This search looks through 11 crystals that contain magnesium for a formation energy of -0.67 eV/atom, within 0.07 eV/atom. I ran PBEsol calculations in VASP for one candidate after another.

The table below gives the volume per atom of each candidate, taken from earlier calculations.

| candidate | structure | volume per atom (Å³) |
|---|---|---|
| MgCdCu2O4 | R3m | 12.41 |
| Mg2GaCuS4 | I-42m | 20.32 |
| Mg3Cd4HgSe4S4 | P3m1 | 25.74 |
| CsMg4P3 | P4/mmm | 24.60 |
| MgZn3Se4 | Pm | 23.36 |
| Mg4Te2SeS | P3m1 | 28.56 |
| Rb2BaMgP2O8 | P-3m1 | 13.81 |
| CaMgW2Se8 | I-4 | 26.08 |
| MgCdHg2SeS3 | Pm | 25.40 |
| SrMgHfPbO6 | Pmm2 | 14.54 |
| MgSb2O6 | P4_2/mnm | 11.33 |

Among crystals that contain magnesium, earlier results indicate that a larger volume per atom usually comes with a higher formation energy. This tells me which candidate to try.

I began with MgSb2O6, whose formation energy I calculated as -1.88 eV/atom.

Since the value falls short of the target, I took Mg2GaCuS4, whose volume per atom is larger at 20.32 Å³. The result was -0.99 eV/atom.

A straight line through the last two results puts the target at a volume per atom of about 23.55 Å³. Of the remaining candidates, MgZn3Se4 comes nearest (23.36 Å³), and it gave -0.79 eV/atom.

Linear estimate: volume per atom of about 25.18 Å³. Nearest remaining candidate: MgCdHg2SeS3, 25.40 Å³. Result: -0.57 eV/atom.

By a linear estimate from the last two results, the target corresponds to a volume per atom near 24.47 Å³. The closest candidate left is CsMg4P3, at 24.60 Å³. It gave -0.66 eV/atom.

This crystal is the one I was looking for.